# Screening crystals of space group I4mm that contain molybdenum by elastic constant C11

The aim is to identify, among 10 crystals of space group I4mm that contain molybdenum, a crystal with an elastic constant C11 of 288.00 GPa within 10.00 GPa, calculating the elastic constant C11 of one candidate after another with PET-OMat-S in UPET 0.3.1.

The following table gives, for each candidate, the formation energy obtained in earlier calculations.

```
candidate   formation energy (eV/atom)
WMo3Si4Ge4                     −0.2286
MoSiGe                         −0.2724
W3MoSi4Ge4                     −0.1403
Al6CuIrMo                      −0.1727
Ti3CrMoN5                      −1.2009
Al6CuRuMo                      −0.0434
Al6CoCuMo                      −0.0495
WMoN2                          −0.2311
MnAlMo                         −0.2238
Ti2MoCN2                       −1.0190
```

Earlier results for crystals of space group I4mm that contain molybdenum show that those with a higher formation energy mostly have a lower elastic constant C11, and this guides the choice of candidates.

The search opens with WMo3Si4Ge4, for which the result is 390.50 GPa.

That is too high, so a crystal with a higher formation energy is chosen next: Al6CuRuMo, whose formation energy is −0.0434 eV/atom. It gives 119.80 GPa.

Following a straight line through the last two results, the target should lie at a formation energy of about −0.1585 eV/atom. The nearest candidate still available is Al6CuIrMo, with −0.1727 eV/atom, and it gives 123.34 GPa.

Since the result lies below the target, the next candidate should have a lower formation energy. The crystal MnAlMo, with −0.2238 eV/atom, gives 321.61 GPa.

The search ends here without a match. Taken together, the results so far and the rule that guided the search place the formation energy of the wanted crystal between −0.2238 eV/atom and −0.1727 eV/atom, yet none of the untried candidates falls in that range. The closest value found was that of MnAlMo, at 321.61 GPa.